Which biaxial strain in the (0001) plane gives Al2PN (P3m1) a minimum direct gap of 0.34 eV, within 0.01 eV? Calculations with HSE06+D3(BJ) in VASP settle this. All structures come from a prior relaxation with PBE. We pick the answer from -0.75, 0, +0.75 and +1.5 %, because those are the only settings we can run.

We start at 0 % and get 0.23 eV. The result falls short, and a single run does not tell us which way to move. A run at -0.75 % gives 0.16 eV. A straight line through the last two points meets the target at roughly +1.18 %. At +1.5 %, the nearest setting, we get 0.34 eV. With this result inside the tolerance, the search is complete.